Among 8 crystals that contain magnesium, one with a minimum direct gap of 3.9 eV, within 0.2 eV, is sought. Candidates are calculated one at a time with G0W0@r2SCAN in VASP. The calculations start from structures already relaxed with r2SCAN.

Known for all candidates is the mean atomic mass, listed here:

| candidate | mean atomic mass (u) |
|---|---|
| Cs2Mg2SbP (P4mm) | 77.9 |
| MgCdSeS (Pmm2) | 61.9 |
| MgZn3Te4 (P3m1) | 91.4 |
| MgCd3S4 (I-42m) | 61.2 |
| MgCN2 (R-3m) | 16.1 |
| Mg2Cd2TeS3 (R3m) | 62.2 |
| MgO (R-3m) | 20.2 |
| Mg2ZnCdO4 (P3m1) | 36.3 |

For crystals that contain magnesium, earlier results show that the minimum direct gap is mostly smaller when the mean atomic mass is higher, so the next candidate is chosen with that in mind. First up is Mg2ZnCdO4, with a result of 2.3 eV. The value falls short, so the next candidate has a lower mean atomic mass: MgCN2 (16.1 u), giving 6.9 eV. That is too high, so a crystal with a higher mean atomic mass comes next: MgO, with 20.2 u. It gives 6.8 eV. After three runs, the search ends without a match. The results and the search rule point to a mean atomic mass between 20.2 u and 36.3 u, and none of the remaining untried candidates lies in that range. The closest was Mg2ZnCdO4, with 2.3 eV.